At which strain along [0001] under uniaxial stress does the volume per atom of GaN (wurtzite) reach 11.279 Å³, within 0.010 Å³? Calculations with LDA in CP2K 2026.2 answer this. Calculations are available only at the following settings: -1.6, -0.8, 0, +0.8 and +1.6 %.

At 0 %, the first calculation gives 11.222 Å³.

The value so far is too low. Since stretching a crystal usually gives it more volume, the next setting should lie on the side this indicates, so we try +0.8 %. It gives 11.277 Å³.

The result lies within the tolerance, so no further runs are needed.